Matching a wanted volume per atom for HfTaNi6 (P-6m2) by adjusting the biaxial strain in the (11-20) plane

We want the biaxial strain in the (11-20) plane at which HfTaNi6 (P-6m2) has a volume per atom of 11.982 Å³, to within 0.020 Å³. The runs use PBEsol in VASP 6.6.1. The available settings are -1, 0, +1 and +2 %. There are no runs at any other setting.

The first run is at 0 % and gives 12.110 Å³.

Current value: too high. The physics says that stretching a crystal usually gives it more volume, so the next setting is -1 %, and it yields 11.969 Å³. That is within the tolerance, so the search stops here.